**Setting the density of Mg6Te5Se (Cmmm) by varying the biaxial strain in the (001) plane**

The question is this. At which biaxial strain in the (001) plane does the density of Mg6Te5Se (Cmmm) reach 4.652 g/cm³, within 0.008 g/cm³? Calculations with r2SCAN in VASP will answer it. The choice of setting is limited. A run can be made at 0, +0.8, +1.6 and +2.4 % only.

The search starts at +1.6 %, which gives 4.604 g/cm³. The current value is too low. We recall that stretching a crystal usually lowers its density. This points to +0.8 % as the next setting, and the calculation gives 4.656 g/cm³. This lies within the tolerance of the target, so the search ends. If we interpolate between the runs, exactly 4.652 g/cm³ corresponds to about +0.862 %.